**Selection by work function within films with (100) faces**

The task is to identify, among 14 films with (100) faces, one with a work function of 4.8 eV within 0.1 eV. Calculations with PBE in GPAW 26.7.0 are carried out for one candidate at a time. Earlier calculations provide the mean nearest-neighbour distance for every candidate, as set out in the following table.

| candidate | crystal structure | film | mean nearest-neighbour distance (Å) |
|---|---|---|---|
| LaIr2As2(100) | P4/nmm | 6.5 Å | 2.60 |
| MnP(100) | Pnma | 10.4 Å | 2.29 |
| FeCl2(100) | rutile | 11.9 Å | 2.37 |
| PtGe(100) | Pnma | 8.7 Å | 2.50 |
| BaNiCuAs2(100) | I-4m2 | 4.2 Å | 2.49 |
| NaCdAu2Ge2(100) | Imm2 | 6.4 Å | 2.69 |
| Ti3Pt3SiGe2(100) | I-4m2 | 6.3 Å | 2.51 |
| W5Si5Ge3Sn2(100) | – | 8 Å, Sn at the surface | 2.61 |
| Si3GeC2(100) | Imm2 | 4.9 Å | 1.96 |
| CoAsP(100) | P2_1 | 15.6 Å | 2.26 |
| Al5Sb3P2(100) | – | 14 Å, P at the surface | 2.65 |
| ZrAl3(100) | I4/mmm | 10.0 Å | 2.84 |
| W2MoSi6(100) | C2/m | 7.9 Å | 2.56 |
| SrAl4(100) | I4/mmm | 8.9 Å | 2.81 |

Earlier results for films with (100) faces show that those with a larger mean nearest-neighbour distance mostly have a smaller work function, and this guides the choice of candidates.

The first candidate is LaIr2As2(100), whose work function comes out as 3.9 eV. As the value is too low, the search moved to a smaller mean nearest-neighbour distance, taking CoAsP(100) (2.26 Å). The outcome was 5.0 eV. The last two results, taken on a straight line, point to a mean nearest-neighbour distance of approximately 2.32 Å. This is best matched among the remaining crystals by MnP(100), with 2.29 Å. The result was 4.8 eV. This identifies the crystal sought, and no further candidates need to be examined.